This page records a search for the share of Ti replaced by Zr at which the lattice parameter a of TiSiGe (F222) comes to 4.9422 Å, with a tolerance of 0.0100 Å. All runs use PET-OMat-S in UPET. Any answer must be taken from the settings that can actually be run, which are 0, 25, 50, 75 and 100 %.

At 100 %, the first value obtained is 5.2097 Å. With the first run at the end of the available range and its result too high, the search can only move one way. Next is 75 %, which gives 5.1505 Å. The result moved towards the target without reaching it, so 50 %, further along, is next. It yields 5.0869 Å. The direction was right but the step too short. A run further on, at 25 %, gives 5.0153 Å. That was a move in the right direction, though not far enough, so we go on to 0 %, which gives 4.9366 Å. This meets the target of 4.9422 Å within the tolerance, so no further runs are needed. Interpolated between the runs, the setting for exactly 4.9422 Å is about 1.8 %.